This entry records a search for the strain along [100] under uniaxial stress that brings the volume per atom of Cd5HgTe3Se3 (Cm) to 31.12 Å³, with a tolerance of 0.01 Å³. Each run uses PBEsol in GPAW. Runs can be carried out at -0.5, 0, +0.5 and +1 %, and nowhere in between.

Starting at 0 %, the result is 31.04 Å³. At this stage the result is too low. It is known that stretching a crystal usually gives it more volume, so the search moved to +0.5 %, which gave 31.08 Å³. A straight line through the last two runs reaches the target at about +1.00 %. The nearest available setting is +1 %, which gives 31.12 Å³. With 31.12 Å³ at +1 %, the target of 31.12 Å³ is reached. In total, three runs were made.